This section determines the pressure at which the volume per atom of TiSi (Pnma) reaches 14.783 Å³, within 0.040 Å³. The question is answered by calculations with PBE in VASP. Results can be obtained at 0, 2, 4 and 6 GPa, and at no other settings.

At 4 GPa, the first run produces a value of 14.524 Å³. The result so far is too low. The relation that pressure lowers the volume per atom determines the side on which the search continues, and the calculation at 0 GPa yields 14.909 Å³. A straight line fitted to the last two values meets the target at approximately 1.3 GPa. The run at 2 GPa, the setting closest to this estimate, returns 14.710 Å³. No available setting reproduces the target of 14.783 Å³ within the tolerance. It lies between the results for the neighbouring settings 0 GPa and 2 GPa, of which 2 GPa comes closer, giving 14.710 Å³. A straight line through the two results reaches the target at approximately 1.3 GPa.